Finding the biaxial strain in the (001) plane that gives KNaGeAs2 (Ima2) a target mean nearest-neighbour distance

At which biaxial strain in the (001) plane does the mean nearest-neighbour distance of KNaGeAs2 (Ima2) reach 2.7818 Å, within 0.0006 Å? I answer this with PBE calculations in VASP. Runs were possible only at -1.5, -1, -0.5 and 0 %, so the answer is limited to these settings.

At 0 %, the first result is 2.7947 Å. So far the result is too high, and stretching a crystal usually moves its atoms apart. I therefore tried −0.5 % next and got 2.7903 Å.

A linear estimate from the last two runs puts the target near −1.47 %, so I run at −1.5 %, the closest available setting. It gives 2.7818 Å. With this, the search is done. The result is within the tolerance, and it took three runs.